# On the pressure required for a given lattice parameter c of ZrSnSeS3 (P3m1)

At which pressure does the lattice parameter c of ZrSnSeS3 (P3m1) come to 10.995 Å, within 0.030 Å? Calculations with LDA, carried out in SIESTA 5.4.2, are used to answer this. Only the settings 0, 1.5, 3, 4.5 and 6 GPa are available for the runs.

Starting at 0 GPa, the calculation gives 11.539 Å. With the value too high, the choice of the next setting follows from physics: pressure usually shortens the lattice parameters. The run at 1.5 GPa gives 11.284 Å.

Drawing a straight line through the last two points puts the target near 3.2 GPa. The next run is therefore made at 3 GPa, the nearest available setting, and gives 11.113 Å. Taking the last two runs and assuming a straight line, the target is expected near 4.0 GPa. The nearest possible setting is 4.5 GPa, and it gives 10.984 Å. This is within the tolerance, and the search ends here.